### Locating the pressure that yields a desired volume per atom for Zn3CdO4 (Cm)

This section locates the pressure at which the calculated volume per atom of Zn3CdO4 (Cm) equals 13.062 Å³, within 0.060 Å³. All runs use PBE in VASP. The accessible settings are restricted to 0, 4, 8 and 12 GPa.

A first calculation at 12 GPa returns 12.345 Å³.

The value obtained so far is too low. It is known that pressure lowers the volume per atom, so the search moves to 4 GPa and obtains 13.056 Å³. This lies within the tolerance, and the search ends after two runs.